## Search of crystals of space group R-3 for a target mean nearest-neighbour distance

Which of 9 crystals of space group R-3 has a mean nearest-neighbour distance of 2.0943 Å within 0.0200 Å? Candidates are calculated one at a time with PW91 in GPAW 26.7.0.

Known mean atomic mass for all candidates:

```
candidate  mean atomic mass (u)
CaPdCl6                      45
CaPdF6                       33
LiNbO3                       30
GaInO3                       47
CaPdBr6                      78
InTlF6                       54
Y2AlGaO6                     37
KTaO3                        54
NaTaO3                       50
```

The choice of candidate follows a trend seen in earlier results for crystals of space group R-3. There, a higher mean atomic mass mostly comes with a larger mean nearest-neighbour distance. Y2AlGaO6 is calculated first. Its mean nearest-neighbour distance is 1.9830 Å. To raise the value, a crystal with a higher mean atomic mass is taken: GaInO3, at 47 u. Its result is 2.0245 Å. The result is below the target, so the next candidate has a higher mean atomic mass: NaTaO3, at 50 u. It gives 2.0234 Å. The rule of thumb fails for NaTaO3, whose result moved away from the target. The mean atomic mass is not the sole influence. Further candidates follow. Since the value falls short of the target, InTlF6 is chosen next for its higher mean atomic mass of 54 u. Result: 2.1104 Å. This crystal satisfies the requirement, so no further candidates are checked. Total: four runs.